## Setting the band gap of Zr2N2O (I4/mmm) by biaxial strain in the (100) plane

This search determines the biaxial strain in the (100) plane that brings the band gap of Zr2N2O (I4/mmm) to 1.58 eV (tolerance 0.01 eV). Each run is an LDA calculation in FLEUR MaX-R8.1. All calculations used structures relaxed beforehand with PBEsol. Runs are available only at 0, +1, +2 and +3 %.

Run 1 at 0 %: 1.52 eV.

A run at one limit of the range gave a value that is too low. The search can only move inward from there. Next comes +1 %, with a result of 1.58 eV.

This meets the target of 1.58 eV within the allowed deviation. No further runs are needed.